The shear modulus across crystals that contain zinc and the search for a desired value

There are 11 crystals that contain zinc to choose from, and the aim is a shear modulus of 16.72 GPa, within 2.00 GPa. Each candidate's shear modulus is computed separately at the PBEsol level in the unnamed code.

The table below lists the formation energy of each candidate, taken from calculations carried out previously.

| candidate | structure | formation energy (eV/atom) |
|---|---|---|
| ZnHg3Te2SeS | Cm | -0.24 |
| ZnCu2SiSeS3 | Cm | -0.54 |
| MgHf4ZnI2N6 | I4/mmm | -1.21 |
| ZnAlGaO4 | Imma | -2.27 |
| MgZnGeSnO6 | R3 | -1.90 |
| ZrZn4As2P2 | P4/mmm | -0.27 |
| Zn6TeSe5 | P3m1 | -0.60 |
| Zn3CdTe3Se | P3m1 | -0.41 |
| Zn5CdTe5Se | P3m1 | -0.41 |
| MgZn3Se4 | P3m1 | -0.79 |
| Zn3CdS2O2 | Amm2 | -1.00 |

Which candidate to try is decided with reference to crystals that contain zinc, for which earlier work shows that a higher formation energy is mostly accompanied by a lower shear modulus.

The calculation for Zn6TeSe5, the first candidate, yields 27.12 GPa. Being too high, the result points towards a higher formation energy. The choice falls on ZrZn4As2P2 (-0.27 eV/atom), which gives 36.93 GPa. Contrary to the rule of thumb, ZrZn4As2P2 has moved away from the target, and so the formation energy cannot be the only factor. We carry on with the remaining candidates. To lower the result, a candidate with a higher formation energy is needed, and ZnHg3Te2SeS (-0.24 eV/atom) is calculated next, giving 16.02 GPa. The result agrees with the target of 16.72 GPa to within the tolerance, so this crystal is the one required.